This section determines the share of As replaced by Bi for which the maximum gap near the Fermi level of AlAs (zinc blende) is 2.85 eV within 0.04 eV. All runs use revPBE0 in VASP. Runs are available at 0, 3.7, 6.25 and 12.5 % and at no intermediate or further settings.

A first run at 6.25 % results in 2.48 eV. The result is too low. A second run at 3.7 % is needed to see the direction of the change and gives 2.78 eV.

Continuing in the same direction to 0 % gives 2.96 eV, as the previous step was too short. Since 0 % and 3.7 % are neighbours and their results bracket 2.85 eV without either falling within the tolerance, no setting satisfies the search. The nearest result, 2.78 eV, belongs to 3.7 %. By linear interpolation the target would be reached at about 2.3 %.